Using PBE+D3(BJ) in VASP 6.6.1, we search for the strain along [010] under uniaxial stress that gives ReMo3Se3S5 (Pm) a volume per atom of 18.051 Å³, within 0.020 Å³. At settings other than -1, 0, +1 and +2 %, no runs could be done.

Starting at +1 % gives a value of 18.186 Å³. Up to this point the value was too high. It is known that stretching a crystal usually gives it more volume, so the search moved to -1 % and obtained 17.994 Å³. A linear estimate based on the last two runs points to about -0.4 %. We therefore run at 0 %, the closest available setting, and obtain 18.089 Å³. No available setting meets the target. The results for -1 % and 0 % enclose 18.051 Å³, yet both lie outside the tolerance. Of these, 0 % comes closest with 18.089 Å³. Interpolating in a straight line gives about -0.4 % for the setting that would match.